The search concerns which of 9 films with (10-10) faces has an ionisation energy of 6.51 eV to within 0.06 eV. Candidates are evaluated one by one using HSE06@PBE in GPAW 26.7.0. Structural relaxation was performed separately, using r2SCAN, before the properties were computed.

Below, the candidates are given with the band gap known from earlier calculations.

```
candidate         crystal structure             film  band gap (eV)
ZnS(10-10)                 wurtzite            9.8 Å           3.46
BP(10-10)                  wurtzite           13.8 Å           1.25
ZnSe(10-10)                  P6_3mc            3.4 Å           3.17
Ga6SbAs5(10-10)                P31m            6.1 Å           1.29
CdS(10-10)                NiAs type            9.9 Å           1.35
KBiS2(10-10)                   R-3m            7.2 Å           1.05
AlGaInAs3(10-10)             P6_3mc            7.1 Å           1.65
Cd2SeS(10-10)                P6_3mc            3.7 Å           2.50
SiSn(10-10)                wurtzite  7.3 Å, H-capped           1.53
```

Among films with (10-10) faces, a higher ionisation energy has mostly been found together with a larger band gap in earlier work. The selection is guided accordingly.

A value of 6.22 eV is obtained for Cd2SeS(10-10), the first candidate.

The result lies below the target, and the next candidate is therefore ZnSe(10-10), whose band gap is larger at 3.17 eV. A value of 6.49 eV is obtained.

ZnSe(10-10) meets the target of 6.51 eV with 6.49 eV, after two runs.